Which of the crystals of space group Cmm2 that contain carbon reaches a chosen density

Which of 11 crystals of space group Cmm2 that contain carbon has a density of 5.774 g/cm³, within 0.200 g/cm³? We calculate the density with PBE in VASP 6.6.1, one candidate at a time. The table below gives the known mean atomic mass of each candidate.

\begin{tabular}{lr}
\hline
candidate & mean atomic mass (u) \\
\hline
NbSi3Ge2C2 & 43.31 \\
Zr2GeSn2C3 & 66.07 \\
Zn3Cd3C2S2 & 62.15 \\
Mo3Ge2PbC2 & 83.04 \\
Hf3Ge2PbC2 & 113.99 \\
Si5GeC2 & 29.63 \\
Ta3Ge2PbC2 & 114.92 \\
Si3Ge2C3 & 33.19 \\
Si3Ge2PbC2 & 57.59 \\
Zr3TaGe2C2 & 77.99 \\
Si5Sn2C & 48.73 \\
\hline
\end{tabular}

Among crystals of space group Cmm2 that contain carbon, a higher mean atomic mass mostly goes with a higher density, as earlier results show. The search uses this relation to choose its candidates.

We take Si3Ge2C3 first and obtain a density of 4.062 g/cm³. Too low a value calls for a higher mean atomic mass. With 57.59 u, Si3Ge2PbC2 fits, and its calculation yields 5.508 g/cm³. The last two results, joined by a straight line, point to a mean atomic mass of about 62.08 u. Of the candidates left, Zn3Cd3C2S2 (62.15 u) comes closest, and its calculation returns 5.672 g/cm³. The result meets the target of 5.774 g/cm³, so this crystal is the one sought.